# Exercise: tuning the density of Pt2Mo (Immm) through the biaxial strain in the (001) plane

Our target is a density of 17.50 g/cm³ for Pt2Mo (Immm), with a tolerance of 0.04 g/cm³. The quantity to vary is the biaxial strain in the (001) plane. Calculations are done with PET-OMAD-S in UPET. Only the settings -1.2, 0, +1.2 and +2.4 % are available for the calculations.

Start with a run at 0 %. This gives 18.11 g/cm³. We have a value that is too high. It is known that stretching a crystal usually lowers its density. That points the search toward +1.2 %. With +1.2 % we obtain 17.82 g/cm³. From the last two points, a straight line predicts the target at roughly +2.5 %. We choose +2.4 %, which is closest. The result is 17.52 g/cm³. This is within the tolerance. The search ends here.